The task is to find a crystal with a Fermi velocity of 3.796 ×10⁵ m/s, within 0.060 ×10⁵ m/s, among 8 crystals of four elements. Each candidate is calculated separately with PW91 in SIESTA. The calculations start from structures relaxed with another method, r2SCAN.

The following table gives the known mean atomic mass of each candidate.

```json
[
  {"candidate": "NaMoSO", "mean atomic mass (u)": 41.7},
  {"candidate": "TiMoCN", "mean atomic mass (u)": 42.5},
  {"candidate": "TaWSiC", "mean atomic mass (u)": 101.2},
  {"candidate": "NbWSiC", "mean atomic mass (u)": 79.2},
  {"candidate": "ZrMoCN", "mean atomic mass (u)": 53.3},
  {"candidate": "HfWSiC", "mean atomic mass (u)": 100.6},
  {"candidate": "HfMoCN", "mean atomic mass (u)": 75.1},
  {"candidate": "TiWSiC", "mean atomic mass (u)": 68.0}
]
```

Among crystals of four elements, a higher mean atomic mass has in earlier results mostly gone together with a lower Fermi velocity. The search draws on this tendency.

1. The search starts with NaMoSO. The result is 4.438 ×10⁵ m/s.
2. Too high a result points to a crystal with a higher mean atomic mass. The choice is TiWSiC, with 68.0 u. It yields 3.756 ×10⁵ m/s.

This value is close enough to the target of 3.796 ×10⁵ m/s. The search among the crystals ends here.